### Search over shear strain between [001] and [100] for a chosen effective electron mass of GePbSeS (Pmn2_1)

The question for this entry: at which shear strain between [001] and [100] does the effective electron mass of GePbSeS (Pmn2_1) reach 0.21 mₑ, within 0.01 mₑ? We answer it with RPBE calculations in GPAW 26.7.0. We did not relax the structures again here. They come from an earlier relaxation with PBEsol. Runs are possible only at 0, +1.5, +3 and +4.5 %.

Starting point: 0 %, which gives 0.16 mₑ.

Because the first run already used an extreme setting and its value was too low, the search can only move in one direction. We tried +3 % next, which gives 0.21 mₑ.

That is within the tolerance, so the search ends here.